At which biaxial strain in the (11-20) plane does the minimum optical phonon frequency of MoS2 (P6_3/mmc) reach 40.36 cm⁻¹, within 0.50 cm⁻¹? We answer this with LDA calculations in CP2K 2026.2. Our choice is restricted to -1, 0, +1 and +2 %, because these are the only settings at which a run can be done.

At +1 %, the starting point, the result is 33.62 cm⁻¹. The result falls short of the target. To see which way to go, we make a second run at +2 %, giving 30.16 cm⁻¹.

Fitting a straight line through the last two results gives about -0.9 %. The next run is at -1 %, as close as we can get, and it gives 40.35 cm⁻¹. That is close enough. The setting we were looking for is -1 %, with 40.35 cm⁻¹, found in three runs.